Which of 9 crystals that contain antimony has a volume per atom of 16.684 Å³, within 0.600 Å³? We calculate the volume per atom one candidate at a time with PBEsol in GPAW. The mean atomic mass is known beforehand for every candidate, as the table shows.

```
candidate    structure  mean atomic mass (u)
Na2Be2SbAs       P-6m2                    43
Al3GaSb2As2       P3m1                    68
Al2InSb2As        Imm2                    81
Pb2Sb3AsO12       P312                    58
In4BiSbP2         Pmm2                   106
PbSb2Te4         I-4m2                   137
Li18SbAs5        P-62m                    26
SbO2          I4_1/amd                    51
SnSb           WC type                   120
```

Earlier results on crystals that contain antimony guide the search. In that group, crystals whose mean atomic mass is higher mostly have a larger volume per atom.

1. We start with SnSb, which gives 26.207 Å³.
2. That is too high, so we take a crystal with a lower mean atomic mass: Al3GaSb2As2, with 68 u. It gives 25.959 Å³.
3. We need a lower mean atomic mass and take Li18SbAs5, with 26 u. It returns 16.559 Å³.

The result satisfies the target 16.684 Å³, so the search ends here. It takes three runs.